## Cadmium-doped crystals: matching a target change in volume per atom

Target: a change in volume per atom of 0.8 %, within 0.1 %. The candidates are 12 cadmium-doped crystals. Their change in volume per atom is calculated one by one with r2SCAN in the unnamed plane-wave code.

Earlier calculations give the distance to the site's neighbours of each candidate. The table lists them.

```
candidate  crystal structure                      defect  mean distance to neighbours (Å)
Al4GaAs5                  Cm  Cd-doped, cell of 50 atoms                            2.600
Pt2Bi2O7               Fd-3m  Cd-doped, cell of 44 atoms                            2.445
TiAl                  P4/mmm  Cd-doped, cell of 32 atoms                            2.889
InPt7                  Fm-3m  Cd-doped, cell of 64 atoms                            2.816
MnB2                  P6/mmm  Cd-doped, cell of 24 atoms                            2.429
MgHg3Te4               I-42m  Cd-doped, cell of 32 atoms                            2.838
ScInPdPt               F-43m  Cd-doped, cell of 32 atoms                            2.846
AlGa4InP6                 R3  Cd-doped, cell of 24 atoms                            2.519
ScGaIn2O6                 R3  Cd-doped, cell of 40 atoms                            2.222
TiZnO3                   R-3  Cd-doped, cell of 40 atoms                            2.254
ZnAg2SiS4                 Pc  Cd-doped, cell of 32 atoms                            2.519
In4SeS5                   C2  Cd-doped, cell of 40 atoms                            2.701
```

Among cadmium-doped crystals, a larger distance to the site's neighbours mostly goes with a smaller change in volume per atom. Earlier results show this. The choice of candidate follows from it. The opening candidate is Cd-doped ScGaIn2O6, with a result of 2.5 %. That is too high. The next candidate has a larger distance to the site's neighbours. It is Cd-doped MnB2, with a distance to the site's neighbours of 2.429 Å. It gives 7.5 %. With Cd-doped MnB2, the result drifted away from the target. So the distance to the site's neighbours is only a rough guide. The search goes on. Since the last result was too high, a candidate with a larger distance to the site's neighbours was taken. For Cd-doped TiAl (2.889 Å), 0.9 % was obtained. It matches the target of 0.8 %. The search stops after three runs.